The question: at which biaxial strain in the (0001) plane does the band gap of Li3Sb (P6_3/mmc) reach 0.79 eV, within 0.01 eV? We answer it with optB88-vdW calculations in SIESTA. Only 0, +1.2, +2.4 and +3.6 % can be used as settings.

First run: 0 %. Result: 0.60 eV. As the first run was made at an end of the range and fell short, there is just one direction left to explore. Trying +1.2 % gives 0.67 eV. The linear estimate from the last two runs is about +3.3 %. We take +3.6 %, the closest available setting. The result is 0.79 eV. This meets the target of 0.79 eV. The search took three runs.